Target: a volume per atom of 11.808 Å³ ± 0.050 Å³ for B3AsP2 (Pmm2). Parameter varied: pressure. Method: GFN1-xTB, tblite. Only the settings 0, 4, 8 and 16 GPa are available for the calculations.

Run 1, at 0 GPa, gives 12.337 Å³. The current result is too high. It is known that pressure lowers the volume per atom, so the search moves to 4 GPa, where the value is 12.046 Å³. Estimate (straight line through the last two runs): about 7.3 GPa. Next run at 8 GPa, nearest available. Result: 11.789 Å³. The result agrees with the target of 11.808 Å³ to within the tolerance, so the search is complete after three runs.